### Protocol: finding a chosen minimum direct gap within a set of crystals that contain aluminium

Out of 13 crystals that contain aluminium we seek one whose minimum direct gap is 2.0 eV to within 0.1 eV, computing the minimum direct gap for one candidate at a time with PBE in CP2K. The following table lists the candidates with their mean atomic mass, which is known beforehand.

```
candidate           mean atomic mass (u)
LuScAlGaO6 (Cm)                    41.26
AlGa2In2N5 (I-4m2)                 46.61
Al2Os (I4/mmm)                     81.40
LuAl2N3 (Immm)                     45.16
ScAlMgO4 (R3m)                     22.89
CaLaTiAlO6 (F-43m)                 34.98
Sc3AlO6 (R3)                       25.78
MgZrAl2O6 (R32)                    26.55
AlGaCdS4 (P2)                      48.19
RbAlSiO4 (P6_3)                    29.22
Y6AlN7 (C2/m)                      47.03
HfAlN2F (P-6m2)                    50.50
NbAl3O7 (Cmmm)                     25.99
```

Among crystals that contain aluminium, a higher mean atomic mass has mostly gone together with a smaller minimum direct gap in earlier results. The search uses this as a guide.

Candidate 1 is CaLaTiAlO6, giving 2.8 eV.

Since the value is too high, the next crystal should have a higher mean atomic mass. The choice is LuAl2N3, at 45.16 u, and it yields 2.1 eV.

With this the search is complete. This crystal meets the target of 2.0 eV within the tolerance.